At which strain along [1-100] under uniaxial stress does the transverse strain of HfAl (WC type) hit -0.33 %, within 0.06 %? We find out by running PET-OMat-S calculations in UPET. Keep in mind that the calculations can only be done at -2, -1, +1 and +2 %.

Starting point: +2 %, which gives -0.62 %.

So far the result is too low. We know that a crystal that is stretched in one direction usually shrinks across it, so that points to -1 % as the next setting. It gives 0.32 %.

A straight line through the last two runs reaches the target at about +1.1 %. The nearest available setting is +1 %, which gives -0.36 %.

Good enough: it is inside the tolerance band around -0.33 %, so no further runs are needed.

The table below lists every run from this memo in the order it was carried out.

| strain (%) | transverse strain (%) |
|---|---|
| 2 | -0.62 |
| -1 | 0.32 |
| 1 | -0.36 |